The search seeks, among 14 crystals that contain bromine, one with a mean nearest-neighbour distance of 2.7363 Å to within 0.0500 Å, calculating each candidate in turn with rVV10 in the unnamed plane-wave code.

The table lists the known mean atomic mass of every candidate.

\begin{tabular}{lrr}
\hline
candidate & structure & mean atomic mass (u) \\
\hline
LuSBr & Pmmn & 95.6 \\
GePbI2Br2 & P2/m & 115.6 \\
BaSnBr4 & P4/nmm & 95.9 \\
H7C14BrN2 & P-1 & 11.8 \\
SiTeBr2 & C2/m & 78.9 \\
ReBrN & P-6m2 & 93.4 \\
CoBr2 & CdI2 type & 72.9 \\
Sn2AsBr & Amm2 & 98.1 \\
FeBr2 & CdI2 type & 71.9 \\
SnBr2F2 & Cmmm & 63.3 \\
LuSnPBr & R3m & 101.1 \\
MgMnBr2Cl2 & C2/m & 51.7 \\
HgGe2Br6 & P-3m1 & 91.7 \\
C5Br4 & P2\_1/c & 42.2 \\
\hline
\end{tabular}

Among crystals that contain bromine, a higher mean atomic mass has mostly gone with a larger mean nearest-neighbour distance in earlier results. The choice of candidates follows this rule. Starting with GePbI2Br2, the result is 2.9869 Å. The value is too high. LuSnPBr is calculated next, because its mean atomic mass of 101.1 u is lower. The result is 2.8094 Å. A straight line through the last two results puts the target at a mean atomic mass of about 95.1 u. Of those left, LuSBr comes nearest (95.6 u) and gives 2.7122 Å. This crystal is therefore the one sought, and the search ends.